## Finding the share of Ca replaced by Mg that gives CaCN2 (R-3m) the wanted lattice parameter c

The question was at which share of Ca replaced by Mg the lattice parameter c of CaCN2 (R-3m) comes to 5.159 Å, within 0.010 Å. I answered it by calculations with PBEsol in VASP. As it stands, we can compute results at 0, 33.3, 66.7 and 100 % and at no other settings.

The calculation at 0 %, the first of the series, gave 5.363 Å. With the extreme setting of the first run giving too high a result, every remaining candidate lay on a single side of it. Of these, 66.7 % was tried next, and the calculation returned 5.158 Å.

As this is within the tolerance, no further runs were needed. The search took two runs in total. An interpolation between the runs puts the setting for exactly 5.159 Å at about 66.4 %.